For MgZrF6 (Fm-3m), the pressure is varied until the minimum direct gap equals 6.96 eV within 0.03 eV. Each run is a PBE calculation in VASP. Calculations can be carried out for 0, 5, 10 and 20 GPa only, and at no other setting.

The search starts at 0 GPa, which gives 6.78 eV.

First run at an extreme setting: value too low. Remaining settings are all on one side. Next run: 5 GPa, result 6.97 eV. This is within tolerance of the target, and the search ends.